### Finding the strain along [100] under uniaxial stress that gives Ta2O5 (Cmmm) the wanted band gap

The task is to find the strain along [100] under uniaxial stress at which the band gap of Ta2O5 (Cmmm) reaches 2.604 eV, within 0.005 eV. We answer this with r2SCAN calculations in VASP 6.6.1. You can pick from -0.8, 0, +0.8 and +1.6 %, and no other settings are possible for the runs.

At 0 %, our first calculation gives 2.637 eV. Since the value is too high and one run gives no direction, we try +0.8 % next, which gives 2.602 eV. This value is close enough to the target, and we stop after two runs.